Finding a crystal with a given maximum zone-centre phonon frequency without LO shift among crystals of space group I4/mmm

Which of 13 crystals of space group I4/mmm has a maximum zone-centre phonon frequency without LO shift of 196.1 cm⁻¹, to within 20.0 cm⁻¹? Calculations with PET-MAD-S 1.6 in UPET, one candidate at a time, answer this. The volume per atom of each candidate is already known from earlier calculations and is listed below.

```
candidate  volume per atom (Å³)
Nb8Au                    18.098
ZrAl3                    17.297
Cs3Na2Br5                40.703
YNi2Si2                  14.781
Y2Sc3N5                  12.785
Sc2AlN3                  10.398
Ba3Sn2Te7                37.734
SnPb4Te5                 34.620
Zn2Au                    15.312
Cd3Br4F2                 30.060
TiTa2N3                  10.396
K2AgF4                   17.498
Sb2TeS2                  25.621
```

In earlier work on crystals of space group I4/mmm, the maximum zone-centre phonon frequency without LO shift has generally been lower where the volume per atom is larger, so we pick candidates with that in mind.

We start with Sb2TeS2, which gives 291.3 cm⁻¹.

Too high, then, so we look for a larger volume per atom and pick Cd3Br4F2 (30.060 Å³). The result is 509.1 cm⁻¹.

Against the rule of thumb, Cd3Br4F2 ends up further from the target. The volume per atom is therefore only part of the picture, and the search continues. Since the value is too high, a crystal with a larger volume per atom comes next. That is Cs3Na2Br5, at 40.703 Å³, and it yields 158.7 cm⁻¹.

From a straight line through the last two results, the volume per atom we want is about 39.567 Å³. The nearest remaining candidate is Ba3Sn2Te7 (37.734 Å³), giving 195.9 cm⁻¹.

The result meets the target of 196.1 cm⁻¹, so this is the crystal we wanted.